**Which biaxial strain in the (001) plane gives Zn4CdSe5 (I-4m2) the wanted mean nearest-neighbour distance**

We search for the biaxial strain in the (001) plane that brings the mean nearest-neighbour distance of Zn4CdSe5 (I-4m2) to 2.5169 Å, with a tolerance of 0.0020 Å. Each run uses PBE in VASP. The choice of settings is limited to -2.4, -1.2, 0, +1.2 and +2.4 %.

A first run at 0 % returns 2.5078 Å. It is known that stretching a crystal usually moves its atoms apart. The value so far is too low, so the next run uses +2.4 %, with a result of 2.5251 Å. From the last two runs, a linear estimate gives roughly +1.3 %. The nearest setting is +1.2 %, with a result of 2.5164 Å. This meets the target of 2.5169 Å within the tolerance, and the search stops.